Which of 11 crystals that contain phosphorus has a band gap of 0.37 eV, within 0.06 eV? Runs with PBE in VASP test one candidate at a time. The table gives the known mean atomic mass of each candidate.

| candidate | mean atomic mass (u) |
|---|---|
| TiVP2 (Imm2) | 40.2 |
| PdP2 (C2/c) | 56.1 |
| Ni2PBr (R3m) | 57.1 |
| AlGa2P3 (Cmc2_1) | 43.2 |
| KZn4PO3 (P-6m2) | 42.2 |
| Ga4In2SbAs4P (Pm) | 80.1 |
| AlGa2SbP2 (I-4m2) | 58.4 |
| K2PH4N (Pm) | 15.9 |
| Ga3SbP2 (P3m1) | 65.5 |
| GaInSbP (Pmm2) | 84.3 |
| K6AsP (P-6m2) | 42.6 |

For crystals that contain phosphorus, earlier results link mean atomic mass and band gap. A higher mean atomic mass mostly comes with a smaller band gap. The choice below follows this.

Run 1 is for KZn4PO3. It gives 0.48 eV. The result is too high. Next is a crystal with a higher mean atomic mass: AlGa2P3, with 43.2 u. It gives 1.62 eV. This step went away from the target, although the rule of thumb said otherwise. So the mean atomic mass does not explain everything. AlGa2P3 is set aside, and the search continues. Since that's too high, we look for a higher mean atomic mass. For Ga4In2SbAs4P the mean atomic mass is 80.1 u, and the result is 0.00 eV. A linear estimate places the target near a mean atomic mass of 71.7 u. The next candidate is Ga3SbP2 (65.5 u), the closest of those remaining, with a result of 0.00 eV. Below the target. Next candidate: PdP2, with a lower mean atomic mass of 56.1 u. Result: 0.35 eV. The run for PdP2 gives 0.35 eV. The target is met. Total: five runs.